**Finding the pressure that gives MgZnIN (R3m) a desired lattice parameter a**

At which pressure does the lattice parameter a of MgZnIN (R3m) come to 3.354 Å, within a tolerance of 0.007 Å? To answer this, a series of r2SCAN+SOC calculations was run in the unnamed code. Calculations are available only at 0, 4, 8, 12 and 16 GPa, so the answer can be given only in terms of these settings.

The first run, at 12 GPa, gives 3.384 Å. The value obtained so far is too high, and since pressure usually shortens the lattice parameters, the next run was placed at 16 GPa, which gave 3.357 Å. The result is thus within the tolerance, which concludes the search after two runs.